The question here is at which biaxial strain in the (0001) plane the density of TaNbN2 (P-3m1) reaches 12.42 g/cm³, within 0.04 g/cm³. We answer it with PET-OMAD-S calculations in UPET. Runs can only be done at the following settings: -2.4, -1.2, 0, +1.2 and +2.4 %.

The first result, at 0 %, is 12.00 g/cm³. So far the result is too low. The physics helps here: stretching a crystal usually lowers its density. Following that, we go to -1.2 %, which gives 12.20 g/cm³. A linear estimate based on the last two runs lands at about -2.5 %. The run at the nearest setting, -2.4 %, gives 12.41 g/cm³. That lands within the tolerance, so we are done after three runs.